Crystals that contain niobium: picking one by its density

We have 12 crystals that contain niobium and want one whose density is 6.934 g/cm³, give or take 0.200 g/cm³. We calculate the density for one candidate after another with r2SCAN in GPAW. Here is the mean atomic mass for all the candidates, known before we begin:

| candidate | mean atomic mass (u) |
|---|---|
| TaNbW2 (P2/m) | 160 |
| NaNbS2 (P6_3/mmc) | 45 |
| Ba2TiNbO6 (P4/mmm) | 51 |
| NbSi2 (I4/mmm) | 50 |
| TaNbP2 (Pc) | 84 |
| NbGa2 (P6/mmm) | 77 |
| Nb3Sn (Cu3Au type) | 99 |
| LiNbO3 (R-3c) | 30 |
| Nb3Sb (Pm-3n) | 100 |
| NbB2 (P6/mmm) | 38 |
| TaNb2C3 (Cm) | 67 |
| Rb2NbSbO6 (Fm-3m) | 48 |

Among crystals that contain niobium, a higher mean atomic mass mostly goes with a higher density, judging by earlier results. That guides our choice here.

1. First up is TaNbP2. It comes out at 8.781 g/cm³.
2. That is too high, so we pick a crystal with a lower mean atomic mass: TaNb2C3, at 67 u, which gives 9.648 g/cm³.
3. The rule of thumb fails for TaNb2C3, whose result moves away from the target. We note that mean atomic mass isn't all that counts and keep going. Since we're above the target, we try NbB2, with its lower mean atomic mass of 38 u. It gives 6.876 g/cm³.

That is the one we want, so we stop the search after three runs.